The target is a density of 6.81 g/cm³ for Ba4Zr3HfO12 (Im-3m), with an accepted deviation of 0.02 g/cm³. The required biaxial strain in the (001) plane is found from a series of PET-OMAD-S calculations in UPET. Only the settings -2, -1, 0, +1 and +2 % are available for runs.

Starting at −1 %, the first result is 6.91 g/cm³. Because stretching a crystal usually lowers its density and the current value is too high, +1 % is chosen for the next run. It yields 6.71 g/cm³. The last two runs are joined by a straight line, which meets the target at roughly 0.0 %. A run at 0 %, the nearest available setting, yields 6.81 g/cm³. The search therefore ends, the target of 6.81 g/cm³ having been reached within the tolerance after three runs.